## The biaxial strain in the (100) plane that gives MgZn2O3 (I-4m2) a chosen mean nearest-neighbour distance

The task is to find a biaxial strain in the (100) plane for MgZn2O3 (I-4m2). At that biaxial strain in the (100) plane, the mean nearest-neighbour distance should be 1.9786 Å, within 0.0005 Å. Calculations with PBEsol in VASP answer this. The settings at which a calculation may be performed are restricted to -0.5, 0, +0.5 and +1 %.

A first calculation at 0 % gives 1.9717 Å. So far the result was too low. It is known that stretching a crystal usually moves its atoms apart. That pointed to +0.5 % as the next setting. The run gave 1.9749 Å. A linear estimate puts the target near +1.08 %. The nearest setting available is +1 %. There the result is 1.9783 Å. This is within the tolerance. The search ends here.

The table shows each run in turn. The first row is the first run made.

| strain (%) | mean nearest-neighbour distance (Å) |
|---|---|
| 0 | 1.9717 |
| 0.5 | 1.9749 |
| 1 | 1.9783 |